We screened 12 crystals that contain sodium for a band gap of 3.75 eV, within 0.09 eV, by calculating one candidate at a time with PBE0@PBE in GPAW. All calculations used structures previously relaxed with LDA. The mean atomic mass, already known for every candidate, is listed in the following table.

```
candidate             structure  mean atomic mass (u)
Ba6Na2BiAsO12               R-3                    61
Na3TaSb2O9                P-3m1                    42
Na2Te              antifluorite                    58
NaLiNb2O6                    R3                    31
NaNbO3                   Pna2_1                    33
Ba6Na2TaBiO12               R-3                    66
NaAlSeS                     R3m                    40
NaYF4                      R-3m                    31
NaTaO3         cubic perovskite                    50
NaLiTa2O6                    R3                    49
Na2TaNbO6                P4/mmm                    42
NaNbO3                      R3c                    33
```

Previous results on crystals that contain sodium showed the mean atomic mass and the band gap mostly moving in opposite directions, those with a higher mean atomic mass having a smaller band gap. This guided the search. We began with NaNbO3 (Pna2_1), which gave 5.37 eV. As the result was too high, Na3TaSb2O9 followed, with a higher mean atomic mass of 42 u. It gave 4.62 eV. Drawing a straight line through the last two results gave an estimated mean atomic mass of about 52 u. The closest remaining candidate was NaTaO3, with 50 u, which gave 4.81 eV. The calculation for NaTaO3 departed from the rule of thumb and moved the result away from the target, showing that more than the mean atomic mass mattered. We continued the search. To lower the result, we selected Na2Te, whose mean atomic mass of 58 u was higher, and obtained 3.70 eV. This value fell within the tolerance, so the crystal was accepted and the search was concluded.